# Finding a crystal with a given maximum zone-centre phonon frequency without LO shift among crystals that contain tin

Which of 12 crystals that contain tin has a maximum zone-centre phonon frequency without LO shift of 99.43 cm⁻¹, within 20.00 cm⁻¹? We calculate the maximum zone-centre phonon frequency without LO shift for one candidate at a time, with SevenNet-0 in SevenNet. Here is the bulk modulus of each candidate, as known from earlier calculations.

```
candidate,bulk modulus (GPa)
In2CdSnO6 (P-6m2),119
Ba4TlCdSn2 (R-3m),20
WSnO5 (Pm),105
Sr3Ru2SnO9 (P4/mmm),146
Si7Sn (P-4m2),78
Ba3ZrSn2O9 (P4/mmm),142
Sn2Te2SeS (C2/m),21
La4InGe4Sn (P4/m),58
CaSnS2 (R-3m),52
Ge9Sn (R3m),42
SrMoSnO6 (P312),79
ZnSnBi2O6 (R3),84
```

Earlier results for crystals that contain tin show that those with a higher bulk modulus mostly have a higher maximum zone-centre phonon frequency without LO shift. We use this to guide the choice.

1. The search begins with WSnO5, at a maximum zone-centre phonon frequency without LO shift of 830.06 cm⁻¹.
2. Above the target. Next comes Ba4TlCdSn2, with a lower bulk modulus of 20 GPa. It gives 59.45 cm⁻¹.
3. We draw a straight line through the last two points. It predicts the target near a bulk modulus of 24 GPa. The closest remaining candidate is Sn2Te2SeS (21 GPa). Its result is 226.32 cm⁻¹.

Compare the remaining candidates with the range from 20 GPa to 21 GPa. The results so far and the search rule put the wanted bulk modulus inside this range. No untried candidate lies inside it. The search therefore ends without a result. Of the crystals computed, Ba4TlCdSn2 gives the closest value, 59.45 cm⁻¹.